We determine the strain along [110] under uniaxial stress at which the band gap of ZrTi2Pb3O9 (P4mm) reaches 2.200 eV within 0.006 eV, using PBEsol+U calculations in VASP 6.6.1. All structures had been relaxed with PBE prior to these calculations. Calculations are available only at the following settings: 0, +1, +2 and +3 %.

Starting at 0 %, the calculation returns 2.276 eV.

An extreme setting was tried first. Its result was too high, which leaves only the settings on one side of it. Of these, +2 % is run next and gives 2.199 eV. This meets the target of 2.200 eV within tolerance, and the search stops.